The question here is at which pressure the lattice parameter a of Se2C (rutile) reaches 5.0211 Å, within 0.0300 Å. Calculations with r2SCAN+rVV10 in VASP answer it. Since the calculations can only be done at 0, 1.5, 3, 4.5 and 6 GPa, the question really comes down to which of these settings gets closest.

At 0 GPa, the starting point, the result is 5.5528 Å. The current result is too high, and pressure usually shortens the lattice parameters. Putting those two together, the next setting to try was 1.5 GPa. It gave 5.1880 Å. That step went the right way but not far enough, so the next run is at 3 GPa, further on. It gives 5.0357 Å. That is close enough: 3 GPa gives 5.0357 Å, and the target of 5.0211 Å is met after three runs.